## CdTe (zinc blende): adjusting the strain along [111] under uniaxial stress to obtain a set uniaxial stress

The question was at which strain along [111] under uniaxial stress CdTe (zinc blende) would have a uniaxial stress of -1.168 GPa, to within 0.100 GPa. Calculations with bond-order in LAMMPS were used to answer it. We were able to run the calculations at -2.4, -1.2, +1.2 and +2.4 % and at no other settings.

The first setting tried was +1.2 %, and the result was 0.606 GPa.

At this point the value was too high. From physics, more stretching needs more tensile stress. Following this, -1.2 % was run next and gave -0.601 GPa.

The last two runs, joined by a straight line, pointed to about -2.3 %. Since the nearest available setting was -2.4 %, the run was made there. It gave -1.196 GPa.

The result was within the tolerance, and the search ended here after three runs.